The question is at which biaxial strain in the (0001) plane the mean nearest-neighbour distance of Pt5Te3Se6S (P3m1) reaches 2.5530 Å, within 0.0008 Å. We answer it with r2SCAN+D3(BJ) calculations in VASP. For this question, the choice is limited to -1, -0.5, 0, +0.5 and +1 %, since those are the only settings at which runs are possible.

Starting at 0 %, we obtain 2.5554 Å.

The current value is too high, and stretching a crystal usually moves its atoms apart. This points to −0.5 % as the next setting. The run gives 2.5513 Å.

No setting meets the tolerance. The target of 2.5530 Å lies between the results for −0.5 % and 0 %, which are neighbours among the available settings, but neither is close enough. The closest is −0.5 %, at 2.5513 Å. A straight line between the two results reaches the target at about −0.29 %.